At which strain along [100] under uniaxial stress does the uniaxial stress of In2CdTe2Se2 (C2) come to -1.4 GPa, within 0.1 GPa? This is answered with calculations in GPAW, using PBE. The available settings are limited to -3, -1.5, +1.5 and +3 %.

The search starts at -1.5 %. The result is -0.7 GPa. The last value was too high. It is known that more stretching needs more tensile stress. We therefore try -3 %. With this setting the result is -1.5 GPa. This value is close enough to -1.4 GPa. The search ends after two runs. Between the runs, the value would be exactly -1.4 GPa at about -2.81 %, by interpolation.